# Search among crystals with the zinc-blende structure for a target band gap

This page records a search among 8 crystals with the zinc-blende structure for a band gap of 2.1 eV, within 0.1 eV. Each candidate is calculated in turn with AM05+SOC in Elk 10.4.9. The crystal structures had been relaxed with PBEsol before these calculations.

The mean atomic mass is already known for each candidate and is listed below.

| candidate | mean atomic mass (u) |
|---|---|
| CdTe | 120.00 |
| MgTe | 75.95 |
| PbS | 119.63 |
| CdS | 72.23 |
| ZnTe | 96.49 |
| MgS | 28.18 |
| HgTe | 164.09 |
| ZnS | 48.72 |

Previous calculations on crystals with the zinc-blende structure mostly show a smaller band gap for those with a higher mean atomic mass. The search was guided accordingly.

1. The first candidate is PbS, for which 0.7 eV is obtained.
2. The result is below the target. CdS, whose mean atomic mass is lower (72.23 u), is calculated next, and 1.1 eV is obtained.
3. With the result below the target, MgS is calculated next, as its mean atomic mass of 28.18 u is lower. This yields 3.5 eV.
4. The linear estimate from the last two results is a mean atomic mass of about 53.88 u. The remaining candidate nearest to that is ZnS, at 48.72 u, and it gave 2.2 eV.

This crystal is therefore the one that was sought, and the search ends after four runs.